**Worked exercise: setting the volume per atom of Mo (bcc) through the strain along [111] under uniaxial stress**

Using EAM in LAMMPS, we searched for the strain along [111] under uniaxial stress at which the volume per atom of Mo (bcc) equalled 15.77 Å³ within 0.01 Å³. The available settings were -1.2, 0, +1.2 and +2.4 %, and no calculations were made between or beyond them.

The first run, at 0 %, gave 15.63 Å³. The result so far was too low. Since stretching a crystal usually gives it more volume, the next run used +2.4 %, which gave 15.77 Å³. This was within the tolerance of the target, and the search ended after two runs.